Tuning the lattice parameter a of Au2Bi (cubic Laves) by pressure

Calculations with PBEsol in CP2K were used to determine at which pressure the lattice parameter a of Au2Bi (cubic Laves) came to 7.90 Å, within 0.01 Å. Runs were possible at 0, 2, 4 and 6 GPa and at no intermediate or further settings.

Starting at 6 GPa, the first result was 7.87 Å.

The value so far was too low. Since pressure usually shortens the lattice parameters, the next run used 4 GPa, which gave 7.90 Å. At 4 GPa the result, 7.90 Å, met the target, so no further runs were needed beyond these two runs.